Finding the thickness of a film with (10-10) faces that gives AlAs (wurtzite) a chosen mean nearest-neighbour distance

This section finds the thickness of a film with (10-10) faces at which AlAs (wurtzite) has a mean nearest-neighbour distance of 2.4369 Å, within 0.0010 Å. The runs use SevenNet-l3i5 in SevenNet 0.13.0. The calculations cover only the settings 3.5, 7, 10.5 and 14 Å.

A first run is made at 14 Å. The result is 2.4461 Å. Too high a result at the end of the range leaves only one direction open. The first run gave such a result. The next run therefore uses 7 Å. It yields 2.4209 Å. The runs at 7 Å and 14 Å lie on either side of the target. The next one is at 10.5 Å, between them. The result is 2.4366 Å. The target is met at 10.5 Å, with 2.4366 Å. In total, three runs were made.